# Searching crystals that contain fluorine for a given minimum direct gap

The aim is to find, among 16 crystals that contain fluorine, one with a minimum direct gap of 2.52 eV (tolerance 0.20 eV). Each candidate is calculated in turn with PBEsol in GPAW 26.7.0. Structures were not relaxed at this level but taken from a PBE relaxation. For guidance, the known mean atomic mass of every candidate is listed below.

```json
[
  {"candidate": "ScF3 (R-3c)", "mean atomic mass (u)": 25.5},
  {"candidate": "ScTaN2F2 (P-4m2)", "mean atomic mass (u)": 48.7},
  {"candidate": "PbClF (P4/nmm)", "mean atomic mass (u)": 87.2},
  {"candidate": "LiZnF3 (Cmcm)", "mean atomic mass (u)": 25.9},
  {"candidate": "PbF2 (fluorite)", "mean atomic mass (u)": 81.7},
  {"candidate": "CsAsF6 (R-3)", "mean atomic mass (u)": 40.2},
  {"candidate": "Rb2TiF6 (P-3m1)", "mean atomic mass (u)": 37.0},
  {"candidate": "BaCaCl2F2 (R-3m)", "mean atomic mass (u)": 47.7},
  {"candidate": "CaAlF5 (C2/c)", "mean atomic mass (u)": 23.2},
  {"candidate": "Na2TiF6 (P-3m1)", "mean atomic mass (u)": 23.1},
  {"candidate": "InF3 (R-3c)", "mean atomic mass (u)": 43.0},
  {"candidate": "AlF3 (Cmcm)", "mean atomic mass (u)": 21.0},
  {"candidate": "Be2TlBO3F2 (R32)", "mean atomic mass (u)": 35.5},
  {"candidate": "SrAgSeF (P4/nmm)", "mean atomic mass (u)": 73.4},
  {"candidate": "InOF (Fddd)", "mean atomic mass (u)": 49.9},
  {"candidate": "RbBe2BO3F2 (R32)", "mean atomic mass (u)": 22.3}
]
```

Previous results for crystals that contain fluorine say that a higher mean atomic mass mostly means a smaller minimum direct gap, at least within this group. The search relies on that.

First candidate: Be2TlBO3F2, with a minimum direct gap of 4.72 eV. Too high, so next a crystal with a higher mean atomic mass: InOF (49.9 u), which gives 1.23 eV. A straight line through the last two results puts the target at a mean atomic mass of about 44.6 u. The closest remaining candidate is InF3 (43.0 u), which gives 3.90 eV. Fitting a line through the last two results gives a mean atomic mass of roughly 46.6 u. Of the remaining crystals, BaCaCl2F2 comes closest with 47.7 u, and gives 3.16 eV. From a straight-line estimate the target should lie at a mean atomic mass of about 51.8 u. Next is ScTaN2F2 (48.7 u), giving 2.60 eV. This crystal meets the target within the tolerance. Total: five runs.